**Screening crystals of space group P-43m for a target transverse speed of sound**

We search 13 crystals of space group P-43m for a transverse speed of sound of 2.456 km/s, within 0.090 km/s. One candidate is calculated at a time, with PET-OMAD-S in UPET 0.3.1.

Candidates and their known mean atomic mass:

| candidate | mean atomic mass (u) |
|---|---|
| ZnCd3Te4 | 114.1 |
| ZnHg3Te4 | 147.2 |
| In4PN3 | 66.5 |
| SnC7 | 25.3 |
| Li4Zn4PN3 | 30.2 |
| MgCd7Si4 | 77.0 |
| HfW3C4 | 97.3 |
| Sc4NiPd3Sb4 | 87.1 |
| Al3GaSb4 | 79.7 |
| LuY3Ni4Sb4 | 97.0 |
| Si4GeSn3 | 67.6 |
| Al3GaP4 | 34.3 |
| Mg4Ag3PdSb4 | 84.5 |

Earlier results for crystals of space group P-43m show that those with a higher mean atomic mass mostly have a lower transverse speed of sound. This guides the choice.

Candidate 1 is HfW3C4, with a result of 1.665 km/s. The result is below the target. Next is MgCd7Si4, whose mean atomic mass is lower, at 77.0 u. It gives 1.736 km/s. Below the target, so we move to a lower mean atomic mass. In4PN3 has 66.5 u and gives 2.488 km/s. This crystal is the match. The search took three runs.